## Locating the share of Te replaced by S that sets the maximum zone-centre vibration frequency of AlSiTe (R-3m)

Calculations with rVV10 in the unnamed plane-wave code were used to find the share of Te replaced by S at which AlSiTe (R-3m) has a maximum zone-centre vibration frequency of 488.82 cm⁻¹, within 2.00 cm⁻¹. No setting other than 0, 25, 50, 75 and 100 % is accessible to the calculations.

At 25 %, the first calculation gave 469.70 cm⁻¹.

The value was too low, but one run cannot show the direction. We therefore ran a second calculation at 0 % and obtained 466.02 cm⁻¹.

The last step went the wrong way, so the next run was at 75 %, on the other side. It gave 488.75 cm⁻¹.

This meets the tolerance. In total, the search required three runs.